## Searching crystals of space group Immm that contain carbon for a given lattice parameter b

Let's find a crystal among 8 crystals of space group Immm that contain carbon whose lattice parameter b is 4.4550 Å, within 0.0060 Å. We run UPET with PET-OMat-S on one candidate at a time.

Here is the mean atomic mass of each candidate, known before the search starts.

| candidate | mean atomic mass (u) |
|---|---|
| HfTa2C3 | 96.07 |
| HfTi2C3 | 51.71 |
| HfV2C3 | 52.73 |
| Sc3NiC4 | 30.20 |
| Zr2NbCN2 | 52.56 |
| Zr2VCN2 | 45.57 |
| HfNb2C3 | 66.72 |
| Mg3NiC4 | 22.46 |

We can use a trend from earlier results: among crystals of space group Immm that contain carbon, the mean atomic mass and the lattice parameter b mostly rise together. So when the lattice parameter b should be larger, we pick a candidate whose mean atomic mass is higher.

We begin with Mg3NiC4. The calculation gives 4.3340 Å. This is below the target. The next crystal is Zr2NbCN2, whose mean atomic mass of 52.56 u is higher. It gives 4.5240 Å. The linear estimate from the last two results is a mean atomic mass of about 41.63 u. We take Zr2VCN2 (45.57 u), the closest one left, and get 4.4369 Å. Linearly, the last two results point to a mean atomic mass near 47.02 u. The closest candidate still open is HfTi2C3 at 51.71 u, which gives 4.4632 Å. Let's take stock after four runs. Going by the results so far and the rule we used to steer the search, the crystal we want should have a mean atomic mass between 45.57 u and 51.71 u. None of the candidates we haven't tried yet falls in that window, so the search ends here without a match. The closest we got was HfTi2C3, at 4.4632 Å.